Among 9 crystals of space group P4mm that contain palladium, I look for one with a density of states near the Fermi level of 0.830 states/eV per atom, within 0.030 states/eV per atom, calculating one candidate at a time with LDA in SIESTA. The structures come from an earlier relaxation with PBEsol, not with the method used here.

The mean atomic mass is known for all candidates, as listed below.

\begin{tabular}{lr}
\hline
candidate & mean atomic mass (u) \\
\hline
Co2Pd2PtSi5 & 67 \\
Co2Pd2RuSi5 & 57 \\
Fe4Co2NiPd & 63 \\
Ni3PdPt4 & 133 \\
Co2Pd2Si5Ge & 54 \\
MnFeNiPd & 69 \\
Co2AgPd2Si5 & 58 \\
MnFe2Pd5Pt2 & 109 \\
ZnCo3Ni3Pd & 66 \\
\hline
\end{tabular}

I let earlier results for crystals of space group P4mm that contain palladium guide the choice. In those, the density of states near the Fermi level is mostly higher where the mean atomic mass is higher.

For Co2AgPd2Si5, the first candidate, the density of states near the Fermi level comes out at 0.518 states/eV per atom. Too low, so I move to a higher mean atomic mass. MnFeNiPd has 69 u and comes out at 0.820 states/eV per atom. This meets the target 0.830 states/eV per atom within the tolerance, and the search ends with this crystal.